Locating the strain along [001] under uniaxial stress at which Cr2FeS4 (spinel) reaches a target volume per atom

Cr2FeS4 (spinel): the strain along [001] under uniaxial stress is sought at which the volume per atom equals 16.30 Å³ within 0.01 Å³. Runs use PBEsol in VASP 6.6.1. Runs are available only at -0.5, 0, +0.5 and +1 %.

First run, at +1 %: 16.36 Å³. The value is too high. Since stretching a crystal usually gives it more volume, the next setting is 0 %, which gives 16.30 Å³. The result lies within tolerance. Total: two runs.